This section records a search for the biaxial strain in the (0001) plane at which the density of Ti3Ta3Cu2Ru4 (P-3m1) equals 11.602 g/cm³ to within 0.030 g/cm³. All runs used PET-OMAD-S in UPET 0.3.1. Only the settings -2.4, -1.2, 0, +1.2 and +2.4 % are open to calculation here.

The first run, at 0 %, gives 11.475 g/cm³. The current value is too low. From physics, stretching a crystal usually lowers its density. The next setting is therefore −1.2 %, and there the value is 11.612 g/cm³. The result meets the target of 11.602 g/cm³ within the tolerance, so the search ends after two runs. Interpolated between the runs, the value of exactly 11.602 g/cm³ lies at about −1.11 %.